We look among 11 crystals that contain antimony for an effective hole mass of 1.409 mₑ, within 0.060 mₑ. The effective hole mass is computed for a single candidate at a time, using PBE in SIESTA.

The band gap of every candidate is already known from earlier calculations. Here they are.

| candidate | band gap (eV) |
|---|---|
| LaZn2SbO6 (R-3) | 2.502 |
| Al2GaSb3 (I-4m2) | 0.616 |
| TiCdSb2S6 (R3) | 0.817 |
| K2LiSb (Cmcm) | 0.781 |
| OsSb2 (Pnnm) | 0.371 |
| Al4SbAs2P (Cm) | 1.031 |
| Na2TaSbO6 (P2_1/c) | 2.534 |
| B3SbP2 (I-4m2) | 0.557 |
| Al4GaSbP4 (Cm) | 0.669 |
| BaLa3Sb3S (P-6m2) | 0.420 |
| K2AgSb (Cmcm) | 1.211 |

Earlier results give a useful hint, at least for crystals that contain antimony. The band gaps and effective hole masses mostly move together. So a candidate with a larger band gap likely has a larger effective hole mass. Al4SbAs2P comes first. It gives 0.234 mₑ. That is too low. So the next crystal should have a larger band gap. We pick LaZn2SbO6, with 2.502 eV. It gives 1.649 mₑ. That is too high. So the next crystal should have a smaller band gap. We pick K2AgSb, with 1.211 eV. It gives 1.432 mₑ. This is the crystal the search was looking for.